The aim is a lattice parameter b of 4.16 Å for CF4 (C2/c), within 0.01 Å, by changing the pressure. Each setting was calculated with PET-OMat-S+D3(BJ), using UPET 0.3.1. Since the calculations can only be done at 0, 0.5, 1 and 1.5 GPa, the question really comes down to which of these settings gets closest.

Starting at 0 GPa, the value is 4.39 Å. The current result is too high, and pressure usually shortens the lattice parameters. Putting those two together, the next setting to try was 1 GPa. It gave 4.20 Å. The value moved toward the target, though not far enough. Going further, to 1.5 GPa, gives 4.14 Å. The search ends without a match. The target of 4.16 Å falls between the results for the neighbouring settings 1 GPa and 1.5 GPa, and both miss it by more than the tolerance. 1.5 GPa comes closest, with 4.14 Å. Interpolating linearly, the target would be reached at roughly 1.33 GPa.